A target Young's modulus among crystals of space group I-42m

One at a time, 9 crystals of space group I-42m are calculated with MACE-MPA-0 in MACE until one gives a Young's modulus of 135 GPa within 4 GPa. Earlier calculations give the volume per atom of each candidate, as listed below.

```
candidate      volume per atom (Å³)
Mg2ScCuS4                    22.322
TaNb3Ga4O16                  12.662
Pd4SeO3                      14.908
Mn2InCuTe4                   31.929
In2CdGeSb4                   34.395
Cu3BiTe4                     29.491
Al4GeSb2Te                   28.575
MnFeCo6Ni6Pt2                11.774
Mg2GaCuTe4                   31.488
```

Earlier results for crystals of space group I-42m indicate that those with a larger volume per atom mostly have a lower Young's modulus, which is used to guide the search. We begin with Cu3BiTe4, obtaining 22 GPa. Since the value is too low, Pd4SeO3 is tried next, having a smaller volume per atom of 14.908 Å³. It yields 73 GPa. Next is MnFeCo6Ni6Pt2, whose volume per atom of 11.774 Å³ is smaller. Its result is 261 GPa. The linear estimate for volume per atom is about 13.874 Å³. Of the remaining candidates, TaNb3Ga4O16 (12.662 Å³) is nearest and returns 136 GPa. This crystal is the one sought, and the search ends after four runs.